The biaxial strain in the (001) plane at which the volume per atom of HfTi2CN2 (I4mm) reaches 10.13 Å³, within 0.04 Å³, is sought by calculations with PBEsol in VASP 6.6.1. No settings other than -2.4, -1.2, 0, +1.2 and +2.4 % were considered in the runs.

A first run at 0 % gives 10.31 Å³. It is known that stretching a crystal usually gives it more volume. As the current value is too high, -1.2 % is run next and gives 10.12 Å³. This is within the tolerance, and the search is ended. Interpolation between the runs places exactly 10.13 Å³ at about -1.14 %.